Using HSE06@PBE in GPAW 26.7.0, runs at several settings of the strain along [010] under uniaxial stress are made until the band gap of GeSnO4 (Cmmm) lies within 0.020 eV of 2.931 eV. The geometries were taken from an earlier relaxation with PBEsol. Calculations are available only at -3, -1.5, 0, +1.5 and +3 %.

A first calculation at 0 % gives 2.761 eV.

Being below the target, this result alone does not show which way to move. A run at −3 % gives 2.923 eV. With this result inside the tolerance, the search is complete after two runs.